**Screening crystals that contain tellurium for a given minimum direct gap**

Among 16 crystals that contain tellurium, we look for one whose minimum direct gap is 1.95 eV, to within 0.10 eV. Each candidate is calculated separately with PW91, using GPAW. All structures had first been relaxed with PBEsol, and the calculations were then done on those structures. Below, the candidates are listed with their mean atomic mass, which we know beforehand.

```
candidate   structure  mean atomic mass (u)
SiTe2O6        P2_1/c                 42.14
GeTe2O6        P2_1/c                 47.09
Mg4TeS3          P3m1                 40.12
Zn2TeSe           R3m                 84.33
Mg2HgTe2Se       P3m1                 97.23
LiSbTe2          R-3m                 95.97
BaTe        rock salt                132.47
SnPb4Te5         C2/m                158.55
Pb6Te2SeS3       P3m1                139.46
Pb2TeSeO6          Pm                 71.70
Ca2TeSeO6          Pm                 38.27
Cd2TeSe           R3m                107.85
Zn2TeSe          P3m1                 84.33
Pb2TeO5          C2/c                 77.75
CuTe2I         P2_1/c                111.41
Sc4Te3Se3          C2                 79.95
```

Among crystals that contain tellurium, a higher mean atomic mass has mostly gone together with a smaller minimum direct gap in earlier results. This helps us decide which candidate to try next.

Our starting candidate is Mg4TeS3. Its minimum direct gap turns out to be 1.19 eV.

We are below the target, and a crystal with a lower mean atomic mass comes next: Ca2TeSeO6, at 38.27 u. Its result is 1.98 eV.

The result lies within the tolerance, which makes this the crystal sought. No further candidates need to be checked.